# Sifting through crystals that contain phosphorus in pursuit of a given volume per atom

Here the search runs over 8 crystals that contain phosphorus: the aim is a volume per atom of 12.629 Å³, within 0.030 Å³, and each candidate is calculated on its own with PBE+U in SIESTA.

The mean atomic mass of each candidate is already known, and is listed below.

```
candidate         mean atomic mass (u)
Li2PdP2O7 (Imma)                  24.5
Li2NiP2O7 (Imma)                  20.5
VMn2PO7 (Cm)                      27.6
TaVP2O10 (Cm)                     32.4
TaPO5 (C2/m)                      41.7
Li2PtP2O7 (Imma)                  31.9
VPO5 (C2/m)                       23.1
Mn2P2O7 (C2/m)                    25.8
```

Earlier results for crystals that contain phosphorus show that those with a higher mean atomic mass mostly have a larger volume per atom as well, which helps to guide the choice. We start with Mn2P2O7, which gives 11.938 Å³. Since the value is below the target, a crystal with a higher mean atomic mass comes next. TaPO5, whose mean atomic mass is 41.7 u, yields 13.127 Å³. To bring the value down, the next choice has a lower mean atomic mass: TaVP2O10, at 32.4 u, giving 12.645 Å³. This is the crystal being sought, so the search ends here.